### Picking one of the crystals of four elements by its basal-plane product of resistivity and mean free path

The search covers 11 crystals of four elements, looking for a basal-plane product of resistivity and mean free path of 6.147 ×10⁻¹⁶ Ω m² within 0.300 ×10⁻¹⁶ Ω m². I calculated the basal-plane product of resistivity and mean free path for one candidate at a time, with r2SCAN in the unnamed plane-wave code.

Previous calculations provide the volume per atom of all candidates, as follows:

| candidate | volume per atom (Å³) |
|---|---|
| AgAuPd2Sn (P3m1) | 18.884 |
| ZrHfCN (P4/mmm) | 12.300 |
| Ti2MoCN2 (I4mm) | 9.887 |
| Nb2VCN2 (I4/mmm) | 10.410 |
| AlCuIrRu (P4mm) | 13.090 |
| Ti2Ta2CN (P3m1) | 13.158 |
| Ta2Nb2CN (P3m1) | 13.729 |
| HfNb2CN2 (I4/mmm) | 11.269 |
| HfTaCN (P4/mmm) | 11.364 |
| Hf2NbC2N (P3m1) | 11.843 |
| HfTaNbRu3 (P4mm) | 16.130 |

The choice is guided by earlier results for crystals of four elements: in those, a larger volume per atom mostly came with a larger basal-plane product of resistivity and mean free path. The first candidate is Ti2Ta2CN, and its basal-plane product of resistivity and mean free path comes out at 15.696 ×10⁻¹⁶ Ω m². This is more than the target, which points toward a smaller volume per atom. Nb2VCN2, with 10.410 Å³, gives 4.711 ×10⁻¹⁶ Ω m². From a linear estimate based on the last two results, a volume per atom of about 10.769 Å³ is needed. Among the remaining crystals HfNb2CN2, at 11.269 Å³, is nearest to that. It gives 6.002 ×10⁻¹⁶ Ω m². That is close enough to 6.147 ×10⁻¹⁶ Ω m², so the search stops with this crystal.